At which biaxial strain in the (001) plane does the density of GaN (zinc blende) come to 5.91 g/cm³, within 0.01 g/cm³? This question is addressed by MACE-MPA-0 calculations performed with MACE 0.3.16. No settings other than 0, +0.8, +1.6 and +2.4 % were included in the calculations.

The first calculation, at 0 %, gives 5.95 g/cm³. The present value is too high. Because stretching a crystal usually lowers its density, the appropriate next setting is +1.6 %, and this yields 5.87 g/cm³. A linear estimate based on the last two runs places the target near +0.80 %. The closest setting available is +0.8 %, which yields 5.91 g/cm³. The target is reproduced within the tolerance, and the search terminates at this point.